There are 11 crystals that contain magnesium to choose from. We want one with a longitudinal speed of sound of 6.6 km/s, give or take 0.1 km/s. We calculate one candidate at a time with MACE-MPA-0 in MACE. The table below lists the volume per atom of each candidate. These values come from earlier calculations.

```
candidate,structure,volume per atom (Å³)
MgGeAsN,P3m1,18.2
Mg2ZnCdSeS3,Amm2,24.1
MgZn8CdO10,P3m1,12.8
MgCdSi2P4,I-4,21.6
MgZnCd2Te3Se,P1,32.5
MgZn6O7,Imm2,12.4
MgZrS3,Cm,22.5
Mg8ZnCdO10,C2/m,10.1
MgHg2Te3,P3m1,36.3
Mg6Se5S,C2/m,20.3
CaMgSiCO6,R3,12.0
```

For crystals that contain magnesium, earlier results show that the volume per atom and the longitudinal speed of sound mostly move in opposite ways. So a larger volume per atom points to a lower longitudinal speed of sound. I chose candidates with this in mind.

We start with Mg2ZnCdSeS3. The result is 4.8 km/s.

The result is below the target. The next candidate should have a smaller volume per atom. We choose MgZn8CdO10, at 12.8 Å³. It gives 5.7 km/s.

The value is too low, so the next crystal needs a smaller volume per atom. We try Mg8ZnCdO10 (10.1 Å³) and get 7.9 km/s.

Fitting a straight line to the last two results, we expect the target at a volume per atom of about 11.7 Å³. The best match left is CaMgSiCO6, with 12.0 Å³. This gives 6.6 km/s.

It meets the target within the tolerance. The search needed four runs to find this crystal.